**Worked example: the strain along a shortest lattice vector under uniaxial stress at which ZrSiTe (single layer) reaches a given maximum zone-centre phonon frequency without LO shift**

We wish to know the strain along a shortest lattice vector under uniaxial stress at which the maximum zone-centre phonon frequency without LO shift of ZrSiTe (single layer) comes to 293.5 cm⁻¹, give or take 2.0 cm⁻¹. Calculations with CHGNet 0.3.0, carried out in the chgnet package, will settle the question. The settings at which a run can be made are 0, +1, +2 and +3 %, and none besides.

The first run, at +3 %, gives 288.0 cm⁻¹. With the first run made at a limit of the range and its value too low, settings on only one side are left for consideration. +2 % is selected next. The result is 292.9 cm⁻¹. This lies within the tolerance, so we are finished after two runs.